This search goes through 14 crystals that contain vanadium looking for a Debye temperature of 420 K (tolerance 10 K). Each candidate is calculated on its own, using PET-OMat-S in UPET.

Each candidate's mean nearest-neighbour distance is known from previous calculations and listed below.

| candidate | mean nearest-neighbour distance (Å) |
|---|---|
| VAu3 (Cu3Au type) | 2.916 |
| TaVRh2 (P4/mmm) | 2.679 |
| NbV3Si4 (Pmmm) | 2.527 |
| VMoH (Cm) | 1.799 |
| ZrTi2VSi6Ge2 (C2) | 2.551 |
| TiV3Mn8 (P-4m2) | 2.451 |
| V4Pd5Pt3 (C2) | 2.676 |
| VCrN2 (P6_3/mmc) | 2.045 |
| VFeSi (half-Heusler) | 2.365 |
| Sr2VSbO6 (Fm-3m) | 2.165 |
| VRuSi (P-62m) | 2.464 |
| Ti2VPt (Heusler) | 2.702 |
| ZrTiVSi3 (Amm2) | 2.639 |
| Nb3V3Mn2 (R3m) | 2.605 |

Earlier results for crystals that contain vanadium show that those with a larger mean nearest-neighbour distance mostly have a lower Debye temperature, which helps pick the next candidate.

1. Starting with VAu3: 116 K.
2. Below target. Next is TiV3Mn8, with a smaller mean nearest-neighbour distance (2.451 Å). Result: 416 K.

This one fits 420 K within the tolerance, so the search ends here after two runs.